**The density of states near the Fermi level of crystals of space group Cm that contain oxygen: a targeted search**

The question addressed here is which of 11 crystals of space group Cm that contain oxygen has a density of states near the Fermi level of 0.36 states/eV per atom, within 0.02 states/eV per atom. The density of states near the Fermi level is calculated with PBEsol in VASP 6.6.1, one candidate at a time.

The following table lists the mean nearest-neighbour distance of the candidates, taken from earlier calculations.

```
candidate  mean nearest-neighbour distance (Å)
Zn3CuO4                                   1.96
CdCu4O5                                   1.95
FeRuBi2O6                                 2.02
FeRuSb2O6                                 1.98
LaTi2BiO6                                 2.06
CoH2O2                                    1.20
Ti2FeSeO3                                 2.02
Zn2CdTe2O                                 2.25
LaTi2RuO6                                 2.00
LaScTi2O6                                 2.01
Ti2FeRuO6                                 1.86
```

The choice is guided by earlier results for crystals of space group Cm that contain oxygen, in which those with a larger mean nearest-neighbour distance mostly have a lower density of states near the Fermi level.

A first calculation for CoH2O2 yields 0.51 states/eV per atom. Since the value is too high, a candidate with a larger mean nearest-neighbour distance follows, namely Ti2FeRuO6 with 1.86 Å. The calculation gives 0.36 states/eV per atom. This identifies the crystal sought, after two runs.